The target is a transverse speed of sound of 1.86 km/s for MgTe (wurtzite), within 0.02 km/s. The setting to vary is share of Te replaced by Se. Each run uses PBEsol in VASP. The settings at which a calculation may be performed are restricted to 0, 25, 50, 75 and 100 %.

The first run is at 25 %. It gives 1.79 km/s.

The value is too low. With one run, the direction is open. A second run at 50 % yields 1.86 km/s. The target is 1.86 km/s, and this is within the tolerance. We stop here.